The task is to find, among 12 crystals of space group Cm, a crystal with an effective hole mass of 1.1 mₑ. The tolerance is 0.1 mₑ. The calculations use r2SCAN+rVV10 in VASP 6.6.1, one candidate at a time. The geometries come from an earlier relaxation with r2SCAN, a separate method.

The minimum direct gap of every candidate is known from earlier calculations. It is shown below.

```
candidate	minimum direct gap (eV)
Ga3SbN4	1.45
YSc2AlN4	1.71
Ga3AlN4	2.86
Cd3Te2S	0.66
Al4As2PN	0.38
ZrHfGe2O8	4.47
CdCu2SiSeS3	1.22
B6P5N	2.06
CdCu2SiTe3Se	0.64
ZnHgSnTe3	1.25
ZnCdHgTe3	0.65
Al5GaAs2P4	1.90
```

For crystals of space group Cm, earlier results link minimum direct gap and effective hole mass. When the minimum direct gap is larger, the effective hole mass is mostly larger as well. This guides the search. The first candidate is ZnCdHgTe3. Its effective hole mass comes out at 0.1 mₑ. The value lies below the target. So the next candidate should have a larger minimum direct gap. We take Ga3AlN4, whose minimum direct gap is 2.86 eV. The result is 0.5 mₑ. This is below the target. A larger minimum direct gap should help. ZrHfGe2O8 has a minimum direct gap of 4.47 eV, and its result is 2.4 mₑ. This search did not find a suitable crystal. For the target of 1.1 mₑ, the wanted minimum direct gap should lie between 2.86 eV and 4.47 eV. This range follows from the results so far and from the rule used in the search. No candidate still to be tried falls in it. The closest result in three runs was 0.5 mₑ, found for Ga3AlN4.